### The number of layers at which AlCl3 (C2/m) reaches a set electron affinity

Runs with PBE+D3(BJ) in Quantum ESPRESSO 7.5 are used to find the number of layers at which AlCl3 (C2/m) reaches an electron affinity of 2.353 eV. A deviation of up to 0.010 eV is accepted. Calculations are available only at 1, 2, 3 and 5 layers.

At 2 layers, the first run gives 2.478 eV. The value so far is above the target. The direction of change is not yet known. A second run at 5 layers gives 2.569 eV. The last change increased the distance to the target. The search switches to 1 layer. The result is 2.358 eV. The tolerance is met. The search took three runs in total.

All runs are collected in the following table. They appear in the order in which they were carried out.

| layers | electron affinity (eV) |
|---|---|
| 2 | 2.478 |
| 5 | 2.569 |
| 1 | 2.358 |